Finding the biaxial strain in its plane that gives GeSb2Te4 (single layer) a target film height

The goal is the biaxial strain in its plane that brings the film height of GeSb2Te4 (single layer) to 10.95 Å, within 0.02 Å. We calculate with rSCAN in VASP. Runs exist only at the following settings: -2, -1, 0, +1 and +2 %.

The search begins at 0 %, which gives 11.14 Å. The result exceeds the target. To learn which way to move, we add a run at +2 % and get 10.96 Å. With this result inside the tolerance, the search is complete.